# Matching a wanted band gap within crystals of space group P3m1 that contain selenium

Which of 10 crystals of space group P3m1 that contain selenium has a band gap of 1.14 eV, within 0.06 eV? We calculate the band gap one candidate at a time with AM05 in Quantum ESPRESSO 7.5. All crystals entered the calculations in structures previously relaxed with PBEsol. The following table gives the known mean atomic mass for all candidates.

```
candidate	mean atomic mass (u)
ZnCdSe2	83.93
Mg2Zn3CdSe6	69.25
Cd6TeSe4S	95.83
ZnCdSeS	72.21
Mg2Cd4Te3Se3	93.16
MgZnSeS	50.18
Hg6TeSe4S	139.92
Mg6TeSe4S	51.78
MgZnCdSe3	73.17
NaAsTeSe	76.12
```

For crystals of space group P3m1 that contain selenium, earlier results link a higher mean atomic mass to a smaller band gap in most cases. Candidates are picked with this in mind. Starting with Cd6TeSe4S, we obtain 0.00 eV. To raise the value, the next candidate has a lower mean atomic mass. This is MgZnSeS at 50.18 u, giving 1.85 eV. A straight line through the last two results puts the target at a mean atomic mass of about 67.70 u. Of the remaining candidates, Mg2Zn3CdSe6 comes nearest (69.25 u), and it gives 1.11 eV. With this, the crystal that was looked for is found.